Using rev-vdW-DF2 in VASP, I calculate the minimum direct gap of 13 crystals that contain selenium one at a time until one gives 2.2 eV within 0.1 eV.

From earlier calculations, I already have the volume per atom for every candidate:

```
candidate          volume per atom (Å³)
Mg2Al2Se5 (P-3m1)                  23.4
Sc2Pb2Se5 (P-3m1)                  26.4
GeBi3SbSe7 (P3m1)                  27.5
ZnSnSeS (R3m)                      26.1
SnPbSe2 (Amm2)                     27.7
ZrSn3Se5S3 (P3m1)                  24.8
Pb8Te2Se5S (Pm)                    30.5
Pb3SeO6 (P2_1/m)                   17.4
AgBiP2Se6 (R-3)                    25.5
Pb2TeSe (P4/nmm)                   32.0
WMo3Se4S4 (Pm)                     19.2
P2TeSeS (C2/m)                     23.3
Mo4Te3Se5 (Pm)                     22.4
```

Earlier results for crystals that contain selenium show that those with a larger volume per atom mostly have a smaller minimum direct gap. I used this to choose among the candidates. Mo4Te3Se5 comes first, and its minimum direct gap is 0.9 eV. The result is too low. I move to a smaller volume per atom and try Pb3SeO6 (17.4 Å³), which gives 2.2 eV. With this result, the search is complete. This is the crystal I was after.